This section determines the pressure at which the density of ZrTiO4 (P-4m2) reaches 5.170 g/cm³, within 0.020 g/cm³. The question is answered by calculations with rigid-ion Morse in LAMMPS. The set of permitted settings comprises 0, 2, 4 and 8 GPa and nothing beyond these.

The first run, at 0 GPa, gives 4.981 g/cm³.

The result so far is too low. The relation that pressure raises the density determines the side on which the search continues, and the calculation at 4 GPa yields 5.160 g/cm³. The value falls within the accepted tolerance, which brings the search to an end after two runs.